Finding the biaxial strain in the (0001) plane that gives Si3N4 (P31c) a chosen mean nearest-neighbour distance

The biaxial strain in the (0001) plane is varied until the mean nearest-neighbour distance of Si3N4 (P31c) comes to 1.728 Å, within 0.001 Å. The runs use PET-MAD-S 1.6+D3(BJ) in UPET. The available settings are 0, +0.8, +1.6 and +2.4 %, and no others can be run.

The search starts at 0 %. The result is 1.723 Å. So far the result is too low. It is known that stretching a crystal usually moves its atoms apart. This points to +0.8 % as the next setting, which gives 1.729 Å. That lies within the tolerance around the target of 1.728 Å. The search stops here. An interpolation between the runs puts exactly 1.728 Å at about +0.667 %.